The aim is to find, among 9 crystals that contain arsenic, a crystal whose density is 4.321 g/cm³ to within 0.070 g/cm³. Each candidate is calculated in turn with PBEsol using GPAW. The table below gives the mean atomic mass of each candidate, which is already available.

```
candidate    structure  mean atomic mass (u)
Ba4As3           I-43d                110.58
Al8SbAs7            Pm                 53.88
Zn2GePbAs4          C2                 88.78
BeGeAsP     I2_12_12_1                 46.88
AlInAs2         Pmc2_1                 72.91
AlIn2As3        C222_1                 80.23
TaNb5As3P3          Cm                 80.26
AlInAsP           Pmm2                 61.92
YAsO4         I4_1/amd                 37.97
```

The choice of candidates is guided by earlier results for crystals that contain arsenic, in which a higher mean atomic mass has mostly gone together with a higher density.

Al8SbAs7 was calculated first and gives a density of 3.781 g/cm³. As the result lies below the target, the search continues with AlInAs2, where the mean atomic mass is higher at 72.91 u, and obtains 4.782 g/cm³. The last two results, joined by a straight line, suggest a mean atomic mass of about 64.15 u. That makes AlInAsP the next choice, with 61.92 u, and it returns 4.287 g/cm³. This is the one we were after, which ends the search after three runs.